The biaxial strain in the (001) plane at which the density of GaAs (zinc blende) reaches 5.182 g/cm³, within 0.020 g/cm³, was determined from PBEsol calculations performed with VASP 6.6.1. The available settings are restricted to -3, -1.5, 0, +1.5 and +3 %.

The search was started at +1.5 %, where 5.212 g/cm³ was found.

The value obtained so far was too high. Since stretching a crystal usually lowers its density, the search moved to +3 %, which gave 5.133 g/cm³. The search ends without a suitable setting. The target of 5.182 g/cm³ lies between the results for the neighbouring settings +1.5 % and +3 %, but neither of them is within the tolerance. The closest result, 5.212 g/cm³, is obtained with +1.5 %. Linear interpolation between the two results places the target at approximately +2.1 %.